On the biaxial strain in its plane needed for a given band gap in Bi2TeSe2 (single layer)

The question here is the biaxial strain in its plane at which Bi2TeSe2 (single layer) attains a band gap of 0.97 eV, within 0.01 eV, and it is answered by calculations with PBE in GPAW 26.7.0. Runs could be performed at -1.5, -0.75, 0, +0.75 and +1.5 % and at no other settings.

The search begins at 0 %, which gives 1.08 eV. Too high as it stands, the result leaves the direction open, so the next run is placed at +1.5 %. It gives 0.97 eV. The result falls within the tolerance, which concluded the search.